Screening of crystals that contain cadmium by formation energy

Candidates: 8 crystals that contain cadmium. Wanted: a formation energy of -1.140 eV/atom, tolerance 0.040 eV/atom. The formation energy is computed candidate by candidate with PBEsol in VASP. Earlier calculations give the mean nearest-neighbour distance for every candidate. These values are listed here.

| candidate | structure | mean nearest-neighbour distance (Å) |
|---|---|---|
| SrHfCd4Sb4 | P2/m | 2.964 |
| HfCdO3 | C2/m | 2.051 |
| CdFeSeS | Cm | 2.351 |
| ZnCd2HgTe4 | P-4m2 | 2.750 |
| Cd4Te3Se | P3m1 | 2.744 |
| Cd4Te3Se | P-4m2 | 2.753 |
| CdTe2 | Pa-3 | 2.838 |
| LaCd | CsCl type | 3.342 |

The search relies on earlier results for crystals that contain cadmium. In these, the formation energy is mostly higher where the mean nearest-neighbour distance is larger. Candidate 1 is CdTe2. The calculated formation energy is -0.180 eV/atom. Too high. So the next pick has a smaller mean nearest-neighbour distance. CdFeSeS, with 2.351 Å, gives -0.268 eV/atom. The result is above the target. HfCdO3 has a smaller mean nearest-neighbour distance (2.051 Å) and is tried next. It gives -2.534 eV/atom. Search closed with no hit. Lower bound on mean nearest-neighbour distance: 2.051 Å. Upper bound: 2.351 Å. Both come from the results so far and the rule behind the search. The untried candidates all lie outside these bounds. Nearest result: CdFeSeS, -0.268 eV/atom.